Memo: strain along [1-100] under uniaxial stress needed to reach a target mean nearest-neighbour distance for GaSe (P6_3/mmc)

This memo reports a search for the strain along [1-100] under uniaxial stress at which GaSe (P6_3/mmc) has a mean nearest-neighbour distance of 2.4619 Å, to within 0.0005 Å. All runs use PET-OMat-S+D3(BJ) in UPET 0.3.1. Runs are available only at -1.5, -0.75, 0, +0.75 and +1.5 %.

Run 1 was made at −1.5 % and gave 2.4581 Å. Current result: too low. It is known that stretching a crystal usually moves its atoms apart. That points to 0 %, which gives 2.4655 Å. Drawing a straight line through the last two results puts the target near −0.73 %. At −0.75 %, the nearest setting available, the result is 2.4622 Å. The result meets the target (2.4619 Å) within tolerance. Search complete.